We look for a crystal with an electron–phonon coupling constant of 0.275, give or take 0.020, among 13 crystals that contain titanium. Each candidate is calculated in turn with PBEsol in the unnamed plane-wave code.

For each candidate, the Drude plasma energy from earlier calculations is listed here.

| candidate | Drude plasma energy (eV) |
|---|---|
| HfTiGe2 (P4/mmm) | 2.477 |
| TiMo2CN2 (P-6m2) | 2.830 |
| HfTiC (R3m) | 3.741 |
| TiTa2Mo3 (P4/mmm) | 7.556 |
| TiOs (CsCl type) | 4.650 |
| Ti2NbCN2 (P3m1) | 6.305 |
| TiTaRu2 (Heusler) | 5.068 |
| TiWN (Pmn2_1) | 4.664 |
| Ti3CdC (Pm-3m) | 3.245 |
| ScTi5 (P-62m) | 2.917 |
| Zr2TiC3 (P-3m1) | 3.294 |
| TiRh3 (Cu3Au type) | 6.122 |
| Ti2InN (R3m) | 3.239 |

Earlier results for crystals that contain titanium show that those with a higher Drude plasma energy mostly also have a larger electron–phonon coupling constant. We used this to guide the choice of candidates.

The first candidate is TiWN, and its electron–phonon coupling constant comes out as 0.436. To bring the value down, we take Ti3CdC, which has a lower Drude plasma energy (3.245 eV). This gives 0.281. This crystal therefore meets the requirement, which completes the search after two runs.